The search looks for the biaxial strain in its plane that brings the ionisation energy of BN (single layer) to 5.817 eV within 0.006 eV, using PBE calculations in VASP 6.6.1. Runs are possible only at 0, +1, +2 and +3 %.

Run 1 at +2 %: 5.894 eV.
The value is too high. With only one run the direction is unknown, so the next run probes 0 % and gives 5.818 eV.
The run at 0 % gives 5.818 eV, which meets the target of 5.817 eV. The search took two runs.